Here the pressure is varied until the Debye temperature of SiC (zinc blende) lies within 2.0 K of 1167.9 K. Every run uses PBEsol and the program Quantum ESPRESSO 7.5. It should be borne in mind that the computations are limited to 0, 5, 10 and 20 GPa.

A first calculation at 0 GPa yields 1148.6 K. With the first run made at a limit of the range and its value too low, settings on only one side are left for consideration. 10 GPa is selected next. The result is 1167.0 K. This meets the target of 1167.9 K within the tolerance, and the search ends after two runs.